**Search over biaxial strain in the (001) plane for a target volume per atom of Cd2HgTe3 (I-4m2)**

Calculations with r2SCAN in VASP were used to find the biaxial strain in the (001) plane giving Cd2HgTe3 (I-4m2) a volume per atom of 34.783 Å³, within 0.030 Å³. Runs were possible only at the following settings: -2.4, -1.6, -0.8 and 0 %.

At -1.6 %, the first run gave 34.992 Å³. Because stretching a crystal usually gives it more volume and the value so far was too high, the setting -2.4 % was tried next. It gave 34.783 Å³. With 34.783 Å³ at -2.4 %, the target was reached. In all, two runs were made.